Here is our question. At which biaxial strain in the (001) plane does the in-plane stress of Ba2ZnHgO4 (P4/mmm) reach -1.2 GPa, within 0.3 GPa? We answer it with PBE calculations in VASP 6.6.1. Only the following settings can be chosen for a run: -2, -1, +1 and +2 %.

Our starting point is -2 %. There the calculation gives -2.9 GPa. The current value is too low. Here the physics helps, since more stretching needs more tensile stress. The next setting is therefore +1 %. It gives 1.4 GPa. From the last two runs, a linear estimate gives about -0.8 %. The nearest available setting is -1 %. It yields -1.3 GPa. That is what we wanted. The target of -1.2 GPa is reached within the tolerance, and the search ends after three runs.

The table below lists every run described above, in the order in which it was made.

| strain (%) | in-plane stress (GPa) |
|---|---|
| -2 | -2.9 |
| 1 | 1.4 |
| -1 | -1.3 |